# Which of the crystals that contain zinc has the wanted formation energy

We look for a formation energy of -0.5342 eV/atom, within 0.0500 eV/atom, among 14 crystals that contain zinc. The candidates are calculated one after the other with PBE+D3(BJ), run in CP2K.

We start from values found in earlier calculations. The following table gives the mean nearest-neighbour distance for each candidate.

```
candidate,structure,mean nearest-neighbour distance (Å)
Zn5AlAgSn,R3m,2.64
K2ZnCdO3,P2_1,2.20
ZnPb3S4,R-3m,2.82
ZnPbAsI,Pmm2,2.60
Zn6Cd2Te2SeS5,Cmm2,2.43
HgZnTe2,P-4m2,2.71
LaZnCu,Imm2,2.76
Ba2ZnBi2,Ibam,3.10
ZnHgPI,P3m1,2.56
Zn4CdTe2S3,R3m,2.41
Zn3CdTe2Se2,Cmm2,2.55
Zn3SO2,Imm2,2.05
ZnGeO3,C2/m,1.87
LiZnAs,half-Heusler,2.54
```

Earlier results for crystals that contain zinc show that those with a larger mean nearest-neighbour distance mostly have a higher formation energy. We use this to guide the choice.

Our first calculation is for Zn5AlAgSn. The formation energy is 0.1138 eV/atom.

That is too high, so next we pick a crystal with a smaller mean nearest-neighbour distance: K2ZnCdO3, at 2.20 Å. It gives -1.3180 eV/atom.

The last two results define a straight line. It reaches the target at a mean nearest-neighbour distance of roughly 2.44 Å, so we take Zn6Cd2Te2SeS5, with 2.43 Å. The result is -0.6764 eV/atom.

Following the straight line through the last two results leads to a mean nearest-neighbour distance near 2.48 Å. The best match left is LiZnAs, at 2.54 Å. Its value is -0.5156 eV/atom.

This crystal meets the target of -0.5342 eV/atom. The search took four runs.